Aim: a crystal among 10 crystals that contain nitrogen with a band gap of 3.516 eV, within 0.100 eV. Method: PW91 in GPAW 26.7.0, one candidate at a time. I took the crystal structures from a previous relaxation with PBEsol.

Known beforehand is the mean atomic mass of each candidate, as listed here:

| candidate | structure | mean atomic mass (u) |
|---|---|---|
| Zr3Si3N8 | C2 | 33.57 |
| VMoN2 | P4/mmm | 43.73 |
| HfTi2C2N | P-3m1 | 52.04 |
| AlGa7N8 | P3m1 | 39.19 |
| Hf2N2O | Cmc2_1 | 80.20 |
| BN | zinc blende | 12.41 |
| Ba6NaLiN2 | P-6m2 | 88.19 |
| Mg2SiGeN4 | P2_1 | 25.67 |
| Ga5InN6 | P31m | 45.62 |
| AlGa2N3 | Imm2 | 34.74 |

Among crystals that contain nitrogen, a higher mean atomic mass has mostly gone with a smaller band gap in earlier results. I let this guide my choice.

I start with AlGa2N3. Its band gap comes out as 2.588 eV. The value is below the target. I move to Mg2SiGeN4, whose mean atomic mass is lower (25.67 u), and obtain 3.518 eV. With this crystal the target is met, and I end the search after two runs.